Which of 10 crystals that contain magnesium has an effective hole mass of 0.216 mₑ, within 0.030 mₑ? To find out, the effective hole mass is calculated with WC in SIESTA 5.4.2, one candidate at a time. From earlier calculations, the minimum direct gap of each candidate is already known:

```
candidate           minimum direct gap (eV)
MgZnCdSe3 (P3m1)                       1.14
CaMgHN (I-4m2)                         1.83
MgZnCdS3 (P3m1)                        1.79
MgZn5Te3Se3 (P3m1)                     0.62
Mg3Zn3Cd2O8 (Cm)                       0.62
MgTe (P6_3mc)                          2.43
MgZn2CdS4 (P3m1)                       1.72
CaMg2BiP (P3m1)                        0.60
MgZnCdTe3 (P3m1)                       1.12
Mg2ZrO4 (spinel)                       4.69
```

Within crystals that contain magnesium, earlier results link a larger minimum direct gap to a larger effective hole mass in most cases. That link steers the choice.

For Mg3Zn3Cd2O8, the first candidate, the result is 0.796 mₑ. Since the result is too high, the search turns to CaMg2BiP, whose minimum direct gap is smaller at 0.60 eV. Its result is 0.199 mₑ. This is the crystal the search was looking for, found after two runs.